**Finding the biaxial strain in the (001) plane at which Eu2AuPt (Heusler) reaches a target density**

The density of Eu2AuPt (Heusler) is to be brought to 12.416 g/cm³, within 0.020 g/cm³. The required biaxial strain in the (001) plane is found by runs with PBEsol, done in VASP 6.6.1. Runs are possible only at -1.2, 0, +1.2 and +2.4 %.

A first run at 0 % gives 12.649 g/cm³. The present value is too high. The side to search is set by a known relation: stretching a crystal usually lowers its density. Accordingly +1.2 % is used. It yields 12.532 g/cm³. The last two runs are joined by a straight line. It meets the target at about +2.4 %. At +2.4 %, the nearest setting, 12.414 g/cm³ is found. The target of 12.416 g/cm³ is therefore reached within the tolerance. The search stops here.